At what shear strain between [110] and [001] does the band gap of ZnS (zinc blende) reach 2.635 eV, within 0.008 eV? Calculations with r2SCAN in Quantum ESPRESSO answer this. Structure relaxation was done separately, with PBEsol. Each run must use one of the listed settings. These are 0, +1.5, +3 and +4.5 %.

The first run, at 0 %, gives 2.730 eV.

The first run used the setting at one end of the range. Its result was too high. Only settings on one side remain, so +1.5 % comes next. It gives 2.685 eV.

By a straight line through the last two points, the target lies at about +3.2 %. The run at +3 %, the nearest setting, gives 2.633 eV.

The result matches 2.635 eV within the tolerance. We stop here.